At what pressure does the longitudinal speed of sound of LiI (rock salt) reach 3.572 km/s, within 0.050 km/s? Calculations with PBE in Quantum ESPRESSO are used to answer this. Calculations are available only at 0, 1.5, 3 and 6 GPa.

The first run, at 1.5 GPa, gives 3.306 km/s. This falls short of the target. A second run at 6 GPa is needed to find the direction, and it gives 3.943 km/s. A straight line through the last two runs reaches the target at about 3.4 GPa. The nearest available setting is 3 GPa, which gives 3.555 km/s. This meets the target of 3.572 km/s within the tolerance, and no further runs are needed.